# Finding the biaxial strain in the (001) plane that gives Cs2GePbI6 (Fm-3m) the minimum direct gap we want

The question here is at which biaxial strain in the (001) plane the minimum direct gap of Cs2GePbI6 (Fm-3m) reaches 0.806 eV, within 0.004 eV. We'll answer it with vdW-DF-cx calculations in SIESTA 5.4.2. The structures themselves were relaxed beforehand with PBEsol. We can only run it at 0, +1, +2 and +3 %, so those are the settings to pick from.

We start at 0 % and get 0.722 eV. Here the first run already used the outermost setting and landed too low. With only one side left to try, we take +1 %, and the result is 0.757 eV. If you draw a straight line through the last two points, it reaches the target near +2.4 %. So we go to +2 %, the closest available, and get 0.785 eV. A linear estimate based on the last two runs says about +2.8 %. The nearest setting we have is +3 %, giving 0.808 eV. That's within the tolerance of the target, so we can stop here.